# Looking through crystals of space group I4/mcm for a crystal of the right volume per atom

Among 8 crystals of space group I4/mcm, the goal is a volume per atom of 12.44 Å³, within 0.50 Å³. Candidates are calculated individually with PBE using VASP.

As a guide, the mean atomic mass of all candidates is listed here.

\begin{tabular}{lr}
\hline
candidate & mean atomic mass (u) \\
\hline
Mn4Sn2P & 70 \\
HoFe4Ni5Si4 & 57 \\
PrCo9Si4 & 56 \\
Nb9Co4Ge & 82 \\
Ba5Ge3H & 101 \\
BaCu2B2O6 & 35 \\
Er5Ni2Sb & 134 \\
MnFe4SiB2 & 41 \\
\hline
\end{tabular}

To choose the next candidate, it helps that for crystals of space group I4/mcm a higher mean atomic mass has mostly gone with a larger volume per atom in earlier results.

For the first calculation I took Nb9Co4Ge. The result is 15.77 Å³. Too high, so the next choice is HoFe4Ni5Si4, whose mean atomic mass is lower at 57 u. The result is 12.34 Å³. So this is the one, and the search ends after two runs.